How to search single layers for a target ionisation energy

Which of these 12 single layers has an ionisation energy of 4.43 eV, to within 0.09 eV? To find out, we calculate the ionisation energy for one candidate at a time, using PBEsol in VASP 6.6.1.

Before we begin, it helps to look at the band gap of each candidate. The values come from earlier calculations and are shown below.

```
candidate    band gap (eV)
ZrTe2I2               0.99
C                     0.00
Ge3Sb2O9              4.06
InI3                  1.83
Sn3S2O4               2.77
Hf3Se5S               0.52
ZnBr2                 3.46
AlB3P4                1.39
Bi4Sb2Te3S6           0.65
ZnCdF4                3.86
HgGeBr6               1.47
VPC2                  0.31
```

Earlier calculations on single layers show a trend that guides our choice: crystals of this kind with a larger band gap mostly have a higher ionisation energy.

Our first choice is ZnCdF4, and the calculation gives 8.74 eV. The result is above the target. Moving to a smaller band gap leads to C, whose band gap is 0.00 eV. The calculation gives 4.37 eV. This lies close enough to 4.43 eV, so the search ends with this crystal after two runs.